### Finding the biaxial strain in the (001) plane that gives MnAl (CsCl type) a desired mean nearest-neighbour distance

Using SevenNet with SevenNet-l3i5, we looked for the biaxial strain in the (001) plane at which MnAl (CsCl type) attains a mean nearest-neighbour distance of 2.5686 Å, accepting results within 0.0008 Å. Runs are available at 0, +0.8, +1.6 and +2.4 % and at no other settings.

A first run at 0 % returns 2.5527 Å. The value so far is too low. Since stretching a crystal usually moves its atoms apart, the next run moved to +0.8 %, which gave 2.5561 Å. The last step went the right way but not far enough, so we continued to +2.4 %. This gives 2.5683 Å. This is close enough to 2.5686 Å to satisfy the tolerance, and the search stops at this point.